Calculations with PBEsol in VASP are used to find the biaxial strain in the (111) plane that brings the mean nearest-neighbour distance of Ni (fcc) to 2.4487 Å, within 0.0020 Å. Calculations can be done at -1.5, -1, -0.5 and 0 % and at no other setting.

A first calculation at −0.5 % yields 2.4352 Å. It is known that stretching a crystal usually moves its atoms apart. With the current value too low, the search continues at 0 %, which yields 2.4475 Å. The result lies close enough to 2.4487 Å, so the search stops after two runs.